Which of 13 crystals of space group C2/m has a formation energy of -2.20 eV/atom within 0.09 eV/atom? Formation energy is calculated one candidate at a time with AM05 in SIESTA 5.4.2. Mean atomic mass, already known, for each candidate:

```
candidate   mean atomic mass (u)
V2Mn2O7                       29
AgAsO2                        54
Ag2Au3Sn                     154
InAgSn2                      115
YSc2Cu3O6                     39
Zn4Te2SeS                     78
AlIn2Cu3O6                    45
LaTaO4                        64
TiTlPSe5                      85
AgSbO2                        65
KSrFe4As4                     65
AgBiO2                        87
LaNbPb2O6                     74
```

In earlier results for crystals of space group C2/m, mean atomic masses and formation energies mostly rise together: a higher mean atomic mass usually means a higher formation energy. This guides the choice.

The first candidate, Zn4Te2SeS, gives -0.28 eV/atom. Above the target, so a lower mean atomic mass is tried next. V2Mn2O7, at 29 u, gives -2.15 eV/atom. Close enough to -2.20 eV/atom, so this is the crystal sought.